Calculations with PBE in VASP were used to find the share of Sb replaced by P at which the mean nearest-neighbour distance of AlSb (zinc blende) came to 2.505 Å, to within 0.020 Å. Runs were available for 0, 25, 50, 75 and 100 %, and only for these.

The run at 100 % came first and yielded 2.384 Å. The value from the first run was too low. That run had used an extreme setting, so all remaining settings lay on one side of it, and 75 % came next, giving 2.442 Å.

The straight line through the last two points crossed the target at about 48 %. At 50 %, the nearest setting, the result was 2.494 Å. The search ended here, since the result was within the tolerance.